The target was an effective electron mass of 0.297 mₑ, within 0.020 mₑ, among 12 crystals of space group Cm. Calculations used PBE in CP2K, one candidate at a time. The geometries came from an earlier relaxation with PBEsol. Each candidate's band gap, as obtained in earlier calculations, is given in the following table.

| candidate | band gap (eV) |
|---|---|
| AlGa5N6 | 2.243 |
| ZrSnPb2O6 | 2.446 |
| YScGaN3 | 0.803 |
| La2TaSbO8 | 3.025 |
| Y2ScInN4 | 0.961 |
| CaAlTlN2 | 1.423 |
| YScInN3 | 0.982 |
| Al2InB3N6 | 2.330 |
| YScAlN3 | 0.475 |
| CaGaTlN2 | 0.575 |
| K4AgAuP2 | 1.046 |
| AlIn5As2P4 | 0.664 |

Among crystals of space group Cm, a larger band gap had mostly gone with a larger effective electron mass in earlier results. The search used this as a guide, within crystals of space group Cm only.

The search began with AlIn5As2P4, which gave 0.053 mₑ. Too low. A larger band gap was sought, and CaAlTlN2, at 1.423 eV, gave 0.606 mₑ. From the last two points, a straight line gave about 0.999 eV for the band gap at the target. YScInN3, with 0.982 eV, was nearest among those left and gave 0.325 mₑ. Linear estimate of the band gap at the target: about 0.938 eV. Nearest remaining candidate: Y2ScInN4 (0.961 eV). Result: 0.373 mₑ. With Y2ScInN4 the result moved away from the target, contrary to the rule of thumb. More than the band gap was involved, so the search went on. Since the value exceeded the target, YScGaN3 was chosen for its smaller band gap of 0.803 eV. Its result was 0.298 mₑ. This was the crystal sought, and the search for 0.297 mₑ ended after five runs.